## Search over pressure for a target band gap in SrCdF4 (R-3m)

This report covers a search for the pressure that gives SrCdF4 (R-3m) a band gap of 4.549 eV within 0.020 eV, based on PBE calculations in FLEUR MaX-R8.1. Relaxation of the structures had been done separately with PBEsol. The available settings are limited to 0, 4, 8 and 12 GPa, and no runs are possible in between.

The initial calculation is made at 0 GPa and returns 4.218 eV. Setting 4 GPa was chosen next. The first run, at the end of the available range, had given a value below the target, which leaves only settings on one side. The run with 4 GPa gives 4.396 eV. By a linear estimate the target lies at about 7.4 GPa. The nearest setting, 8 GPa, is run next and gives 4.548 eV. This agrees with the target within tolerance, which ends the search.

The following table records each of the runs above in the sequence in which they were made.

\begin{tabular}{lr}
\hline
pressure (GPa) & band gap (eV) \\
\hline
0 & 4.218 \\
4 & 4.396 \\
8 & 4.548 \\
\hline
\end{tabular}